A search over iridium-doped crystals that contain cobalt for a set change in volume per atom

Which crystal has a change in volume per atom of 2.04 %, within 0.03 %? There are 16 iridium-doped crystals that contain cobalt to choose from. We calculate the change in volume per atom for one at a time, with PBEsol in the unnamed code. The table lists the distance to the site's neighbours for each candidate. These values come from earlier calculations.

<table>
<tr><th>candidate</th><th>crystal structure</th><th>defect</th><th>mean distance to neighbours (Å)</th></tr>
<tr><td>GaFeCo2</td><td>Heusler</td><td>Ir-doped, cell of 32 atoms</td><td>2.516</td></tr>
<tr><td>TaCo2</td><td>cubic Laves</td><td>Ir-doped, cell of 24 atoms</td><td>2.430</td></tr>
<tr><td>MnAlCo2</td><td>Heusler</td><td>Ir-doped, cell of 32 atoms</td><td>2.508</td></tr>
<tr><td>MnCoGe2</td><td>P6/mmm</td><td>Ir-doped, cell of 36 atoms</td><td>2.546</td></tr>
<tr><td>AlCo2Si2</td><td>P-3m1</td><td>Ir-doped, cell of 45 atoms</td><td>2.533</td></tr>
<tr><td>GaCo</td><td>CsCl type</td><td>Ir-doped, cell of 32 atoms</td><td>2.534</td></tr>
<tr><td>TaAlCo2</td><td>Heusler</td><td>Ir-doped, cell of 32 atoms</td><td>2.616</td></tr>
<tr><td>CoSi2</td><td>fluorite</td><td>Ir-doped, cell of 24 atoms</td><td>2.426</td></tr>
<tr><td>TiCo2</td><td>cubic Laves</td><td>Ir-doped, cell of 24 atoms</td><td>2.401</td></tr>
<tr><td>La2MgCoO6</td><td>R-3</td><td>Ir-doped, cell of 40 atoms</td><td>1.944</td></tr>
<tr><td>NbAlCo2</td><td>Heusler</td><td>Ir-doped, cell of 32 atoms</td><td>2.616</td></tr>
<tr><td>AlFeCo2</td><td>Heusler</td><td>Ir-doped, cell of 32 atoms</td><td>2.505</td></tr>
<tr><td>Co3Ru2Si5</td><td>P4/mmm</td><td>Ir-doped, cell of 40 atoms</td><td>2.639</td></tr>
<tr><td>FeCo2Si</td><td>Heusler</td><td>Ir-doped, cell of 32 atoms</td><td>2.489</td></tr>
<tr><td>TiCo3</td><td>Cu3Au type</td><td>Ir-doped, cell of 32 atoms</td><td>2.549</td></tr>
<tr><td>Hf4Co7Ge6</td><td>Im-3m</td><td>Ir-doped, cell of 34 atoms</td><td>2.526</td></tr>
</table>

Among iridium-doped crystals that contain cobalt, a larger distance to the site's neighbours mostly goes with a smaller change in volume per atom. This is known from earlier results, and it guides our choice. For Ir-doped FeCo2Si, the first candidate, we get 1.48 %. The value is below the target. The next candidate should have a smaller distance to the site's neighbours. We take Ir-doped TiCo2, whose distance to the site's neighbours is 2.401 Å. The result is 2.06 %. This crystal meets the target of 2.04 %. We stop after two runs.